We search 9 crystals of space group P3m1 for a minimum direct gap of 1.0 eV, within 0.1 eV. The calculations use GLLB-SC in GPAW. One candidate is done at a time. The atomic positions and cells were relaxed with LDA before this step. Candidates and their known mean atomic mass:

| candidate | mean atomic mass (u) |
|---|---|
| MgCd3O4 | 53 |
| MgCdSe2 | 74 |
| Zn2CdS3 | 57 |
| MgZnSe2 | 62 |
| MgHgSe2 | 96 |
| Ga2AsP | 61 |
| Al3AsP2 | 36 |
| Zn2TeSe | 84 |
| Al2GaP3 | 36 |

Earlier data on crystals of space group P3m1 help here. Those with a higher mean atomic mass tend to have a smaller minimum direct gap. So the mean atomic mass points to the next candidate.

Start with MgCd3O4. Result: 1.4 eV.

The last result is too high. So a crystal with a higher mean atomic mass is next: Ga2AsP, with 61 u. It gives 1.7 eV.

With Ga2AsP the result got worse, not better. So the mean atomic mass is not the whole story. The search continues. Since the result is too high, the next candidate has a higher mean atomic mass. This is MgCdSe2, with 74 u. Its result: 2.8 eV.

MgCdSe2 breaks the rule of thumb. Its result lies further from the target. Other factors besides the mean atomic mass matter. The search continues. Since the result is too high, the next candidate has a higher mean atomic mass. This is MgHgSe2, with 96 u. Its result: 1.1 eV.

This is the crystal that was sought.